Sought is a crystal among 13 crystals that contain yttrium whose minimum direct gap is 3.310 eV (within 0.200 eV). Candidates are calculated one after the other with PBE0@PBE, using GPAW 26.7.0. Prior to these calculations, the structures were relaxed with PBEsol. The mean atomic mass is already known for each candidate and is listed below.

```
candidate,mean atomic mass (u)
KYO2 (R-3m),40.0
LaYO3 (P3m1),55.2
YGaN2 (P-4m2),46.7
YF3 (P-3m1),36.5
CsYTe2 (R-3m),119.3
LaYAl2O6 (I-42m),37.8
YTlTe2 (R-3m),137.1
YTaO4 (P-4m2),55.6
LuYSi2O7 (C2),39.3
LuYMgO4 (I4mm),50.3
KYTe2 (R-3m),95.8
YAlO3 (cubic perovskite),32.8
YBi2ClO4 (P4/mmm),75.8
```

Among crystals that contain yttrium, a higher mean atomic mass has mostly been found together with a smaller minimum direct gap in earlier results. The choice of the next candidate was guided by this.

First, KYO2 is tried, giving 6.758 eV. The result is above the target. KYTe2, whose mean atomic mass is higher (95.8 u), is calculated next, and 3.764 eV is obtained. With the result above the target, CsYTe2 is calculated next, as its mean atomic mass of 119.3 u is higher. This yields 3.445 eV. This crystal is therefore the one that was sought, and the search ends after three runs.